**A worked example: the lattice parameter b of Sb2O5 (P2_1/c) as a function of the pressure**

The task: find the pressure at which Sb2O5 (P2_1/c) has a lattice parameter b of 4.8531 Å, give or take 0.0020 Å. Calculations with PBEsol, run in the unnamed plane-wave code, will answer it. You cannot pick any value you like here. Runs are possible at 0, 2.5, 5 and 10 GPa, and at no other settings.

Our first try is at 0 GPa, and it gives 4.8695 Å. So far the value is too high. Since pressure usually shortens the lattice parameters, the next setting should lie on the side this points to, so we try 2.5 GPa. It gives 4.8542 Å. Since this lies within the tolerance, no further runs are needed.